Gap between filled and empty levels as a selection criterion for cadmium-doped crystals that contain sulfur

Which of 12 cadmium-doped crystals that contain sulfur has a gap between filled and empty levels of 1.951 eV, within 0.090 eV? The gap between filled and empty levels is calculated for one candidate at a time with PBEsol in VASP. Earlier calculations give the distance to the site's neighbours of every candidate, as set out in the following table.

\begin{tabular}{lrrr}
\hline
candidate & crystal structure & defect & mean distance to neighbours (Å) \\
\hline
AlCuTeS & I2\_12\_12\_1 & Cd-doped, cell of 32 atoms & 2.64 \\
Mg3TeSeS & P3m1 & Cd-doped, cell of 24 atoms & 2.62 \\
TaCu3S4 & P-43m & Cd-doped, cell of 32 atoms & 2.58 \\
Mg2SeS & R3m & Cd-doped, cell of 28 atoms & 2.57 \\
Lu2MgS4 & spinel & Cd-doped, cell of 28 atoms & 2.52 \\
Zn3SeS2 & Imm2 & Cd-doped, cell of 30 atoms & 2.54 \\
ZnGa2S4 & I-4 & Cd-doped, cell of 35 atoms & 2.50 \\
Zn6SeS5 & P3m1 & Cd-doped, cell of 36 atoms & 2.52 \\
Ni3Pb2S2 & R-3m & Cd-doped, cell of 28 atoms & 2.80 \\
ZnS & P6\_3mc & Cd-doped, cell of 32 atoms & 2.47 \\
Cu2ZnSnS4 & I-4 & Cd-doped, +2\% biaxial strain in the (001) plane, cell of 32 atoms & 2.52 \\
Na2SO4 & Fddd & Cd-doped, cell of 28 atoms & 2.60 \\
\hline
\end{tabular}

Earlier results for cadmium-doped crystals that contain sulfur show that those with a larger distance to the site's neighbours mostly have a smaller gap between filled and empty levels. This guides the choice of candidate.

Cd-doped TaCu3S4 is taken first. Its gap between filled and empty levels is 0.000 eV.

The result falls short of the target. The next candidate is therefore Cd-doped ZnS, whose distance to the site's neighbours is smaller at 2.47 Å, and it yields 2.000 eV.

As the value meets the target of 1.951 eV within the tolerance, the search ends with this crystal.